### Looking among crystals of space group R3m that contain chlorine for a given band gap

Target: a band gap of 2.5 eV (tolerance 0.1 eV) among 12 crystals of space group R3m that contain chlorine. I run PBEsol in VASP 6.6.1 on one candidate after another. I collect the formation energy of each candidate from earlier calculations in the table below.

```
candidate,formation energy (eV/atom)
Cs2SnBr3Cl3,-1.5006
KS3Cl,-0.3729
FeAgAsCl,-0.0725
Rb2TeBr3Cl3,-1.2646
CsLaAsCl,-1.4872
GeSnPCl,-0.2683
Cs2HfI3Cl3,-1.7622
AuBiAsCl,-0.1126
Mg2PCl,-0.8278
CoAgAsCl,-0.1502
RbYBr2Cl2,-2.0643
MnInCl3,-0.9256
```

My choice follows earlier results for crystals of space group R3m that contain chlorine, in which a higher formation energy mostly came with a smaller band gap.

First candidate: Rb2TeBr3Cl3. Its band gap comes out as 2.1 eV.

The result is too low. Next is CsLaAsCl, with a formation energy of −1.4872 eV/atom, which is lower. It gives 1.5 eV.

For CsLaAsCl the value went the wrong way despite its formation energy, so the rule of thumb does not hold every time. The search continues. Since the value is too low, I pick Cs2HfI3Cl3, whose formation energy is lower at −1.7622 eV/atom. Result: 2.5 eV.

This is the crystal sought. Search finished after three runs.